This part of the report searches for the share of P replaced by As that gives Ni2P (P-62m) a lattice parameter a of 5.90 Å, within 0.01 Å, based on calculations with PBEsol in Quantum ESPRESSO 7.5. Only the settings 0, 33.3, 66.7 and 100 % were available for the runs.

The search begins at 66.7 %, where the result is 5.95 Å.

As the value so far is too high and one run gives no direction, a second calculation at 33.3 % was carried out, with the result 5.90 Å.

Since this result lies within the tolerance, the search was complete after two runs.